Share of Si replaced by Ge needed for Si (diamond) to reach a target lattice parameter a

At which share of Si replaced by Ge does the lattice parameter a of Si (diamond) come to 5.57 Å, within 0.01 Å? Tersoff calculations in LAMMPS 22 Jul 2025 were used to find out. Runs were restricted to 0, 25, 62.5, 87.5 and 100 %.

The starting point was 0 %. The result was 5.43 Å.

The search started from an end setting, where the value was found to be too low. This left settings on one side only. 62.5 % followed and yielded 5.57 Å.

The result met the target of 5.57 Å within the tolerance, so no further runs were made.